The aim was a bulk modulus of 148 GPa for Pd (fcc), to within 2 GPa, by adjusting the share of Pd replaced by Au. The calculations used PBE in Quantum ESPRESSO. Runs are possible at 0, 25, 50, 75 and 100 % and at no other settings.

At 25 %, the calculation gives 163 GPa. Too high, but with only one run the direction is unknown. A run at 75 % gave 147 GPa.

This agrees with 148 GPa within the tolerance, so no further runs are needed. An interpolation between the runs places 148 GPa itself near 71.9 %.